Calculations with LDA in VASP 6.6.1, done for one candidate at a time, are used to find which of 16 crystals with the hcp structure has a maximum zone-centre phonon frequency without LO shift of 265.4 cm⁻¹, within 9.0 cm⁻¹.

Earlier calculations give the following values of volume per atom for the candidates.

| candidate | volume per atom (Å³) |
|---|---|
| Au | 16.670 |
| La | 32.557 |
| Pb | 29.157 |
| Y | 29.868 |
| Nb | 17.615 |
| Os | 13.830 |
| Ru | 13.126 |
| Ni | 10.072 |
| Zn | 13.616 |
| Mg | 21.707 |
| Cu | 10.963 |
| Sc | 22.548 |
| Zr | 21.851 |
| Ag | 16.105 |
| Ir | 14.043 |
| V | 12.907 |

Among crystals with the hcp structure, a larger volume per atom has mostly gone with a lower maximum zone-centre phonon frequency without LO shift in earlier results, and the search uses this as a guide. The search begins with Os, which gives 224.7 cm⁻¹. With the value below the target, Ni is tried next for its smaller volume per atom of 10.072 Å³. The result is 319.2 cm⁻¹. Linear estimate from the last two results: a volume per atom of about 12.211 Å³. Nearest among those left is V with 12.907 Å³. Its result is 341.7 cm⁻¹. The result for V moved away from the target, against the rule of thumb, so the volume per atom is not all that counts. The search continues. For Zn, chosen for its larger volume per atom of 13.616 Å³ after a result that was too high, the calculation gives 164.0 cm⁻¹. Too low. Moving to a smaller volume per atom, the next choice is Ru (13.126 Å³), which yields 269.7 cm⁻¹. Since the result falls within the tolerance of the target, this crystal is the answer and the search ends.